Using VASP 6.6.1 with r2SCAN, the minimum direct gap was computed candidate by candidate to find which of 9 crystals of space group P3m1 that contain phosphorus comes to 1.700 eV within 0.080 eV. Prior to computing the properties, each structure was relaxed with PBEsol.

Already available for all candidates is the mean atomic mass, as listed here.

```json
[
  {"candidate": "Al6As5P", "mean atomic mass (u)": 47.3},
  {"candidate": "GaInSbP", "mean atomic mass (u)": 84.3},
  {"candidate": "SrZn2AsP", "mean atomic mass (u)": 64.9},
  {"candidate": "Al2B2PN3", "mean atomic mass (u)": 18.6},
  {"candidate": "In3AsP2", "mean atomic mass (u)": 80.2},
  {"candidate": "AlB2SbP2", "mean atomic mass (u)": 38.7},
  {"candidate": "Al3AsP2", "mean atomic mass (u)": 36.3},
  {"candidate": "GaIn3As2P2", "mean atomic mass (u)": 78.2},
  {"candidate": "SiPbP2", "mean atomic mass (u)": 74.3}
]
```

For crystals of space group P3m1 that contain phosphorus, earlier results indicate that the minimum direct gap is mostly smaller where the mean atomic mass is higher. This relation was used to choose candidates. The search opens with GaInSbP, whose minimum direct gap comes out at 0.328 eV. Below target. Next is Al6As5P, chosen for its lower mean atomic mass (47.3 u), with the result 2.526 eV. A straight line through the last two results puts the target at a mean atomic mass of about 61.2 u. Of the remaining candidates, SrZn2AsP comes nearest (64.9 u) and gives 0.980 eV. At the end of the search, no candidate matched. The results so far, combined with the rule that guided the selection, narrow the expected mean atomic mass to values between 47.3 u and 64.9 u. No candidate left untried falls within these bounds. The closest result, 0.980 eV, was obtained for SrZn2AsP over three runs in total.